### Crystals of four elements: search by formation energy

This search goes through 15 crystals of four elements until one reaches a formation energy of -0.4412 eV/atom within 0.1000 eV/atom. Calculations use LDA in VASP 6.6.1, one candidate at a time.

Known values of the mean atomic mass for the candidates:

| candidate | structure | mean atomic mass (u) |
|---|---|---|
| SrNbPS6 | P312 | 45 |
| Li2SiGeO5 | Cc | 22 |
| La2Ag2Ge3O10 | I4/mmm | 51 |
| Zr2Hf2Ti3N7 | R3m | 56 |
| La2AlBiO6 | P4/mmm | 61 |
| Ga3In2As3P2 | R3m | 73 |
| Hf2GeSnO8 | Immm | 56 |
| BaSrTi2O6 | Fm-3m | 42 |
| Ta2Nb2BC | P-3m1 | 95 |
| TiV2WO8 | Cmmm | 38 |
| Y6InBN8 | C2/m | 48 |
| Cs4VTlP4 | I222 | 91 |
| SrTaNb2O6 | Amm2 | 55 |
| NbNiWMo | F-43m | 108 |
| NaNi2Au2P4 | P-3m1 | 73 |

Earlier results for crystals of four elements show that those with a higher mean atomic mass mostly have a higher formation energy. This guides the choice of the next candidate.

1. First, BaSrTi2O6 is calculated, giving a formation energy of -3.5556 eV/atom.
2. The result is below the target. We move to a higher mean atomic mass and try Ta2Nb2BC (95 u), which gives -0.4338 eV/atom.

With this result, the sought crystal is found and the search is complete.